# Search for a target mean nearest-neighbour distance among crystals that contain tantalum

Using LDA in Quantum ESPRESSO 7.5, the mean nearest-neighbour distance of 14 crystals that contain tantalum is calculated one candidate at a time until one lies within 0.030 Å of 2.168 Å.

For all candidates, the mean atomic mass is known in advance:

```
candidate       structure  mean atomic mass (u)
TaPd               P4/nmm                143.69
Ta2C            CdI2 type                124.64
TaAlWMo             F-43m                121.93
TiTaC2               R-3m                 63.21
Ta2WCN2              Amm2                 97.63
TaMo2              I4/mmm                124.28
TaP                I4_1md                105.96
KLi4TaO5              P-1                 29.80
Na4Ta3NbO12         Im-3m                 45.99
TaMo2                Fmmm                124.28
ZrTaC2             P4/mmm                 74.05
TaRuSb       half-Heusler                134.59
TaNbN2              P-6m2                 75.47
TaSi                 Cmmm                104.52
```

Among crystals that contain tantalum, a higher mean atomic mass has mostly gone with a larger mean nearest-neighbour distance in earlier results, and the search uses this as a guide.

We start with TaSi, which gives 2.560 Å. This is too high, so a crystal with a lower mean atomic mass is next: TiTaC2, with a mean atomic mass of 63.21 u. It gives 2.165 Å. This crystal meets the target of 2.168 Å within the tolerance, and the search stops.